Which biaxial strain in the (0001) plane gives La2O3 (P-3m1) a strain normal to the plane of -1.1 %, to within 0.2 %? PBEsol runs in VASP settle this. Only the settings -1.6, -0.8, +0.8 and +1.6 % are available for runs.

The search starts at -0.8 %, which gives 1.0 %.

The result so far is too high. As a crystal that is stretched in a plane usually gets thinner across it, the search moves to +1.6 %, which yields -2.1 %.

Drawing a straight line through the last two results puts the target near +0.83 %. The run at +0.8 %, the nearest setting, gives -1.0 %.

This matches the target of -1.1 % within the tolerance, so the search ends after three runs.